The question addressed here is at which biaxial strain in the (0001) plane the density of NiO (R-3m) equals 6.69 g/cm³ to within 0.01 g/cm³. Calculations with CHGNet 0.3.0 in the chgnet package are used to answer it. The available runs are restricted to the settings -3, -2, -1 and 0 %.

At −1 %, the first run yields 6.63 g/cm³.

As the current value is too low and stretching a crystal usually lowers its density, the search moves to −3 %. The result there is 6.75 g/cm³.

A straight line through the last two runs reaches the target at about −2.0 %. The nearest available setting is −2 %, which gives 6.69 g/cm³.

The value is within the tolerance of the target, so the search stops here, after three runs in total.

The runs described above are listed below in the order in which they were performed.

| strain (%) | density (g/cm³) |
|---|---|
| −1 | 6.63 |
| −3 | 6.75 |
| −2 | 6.69 |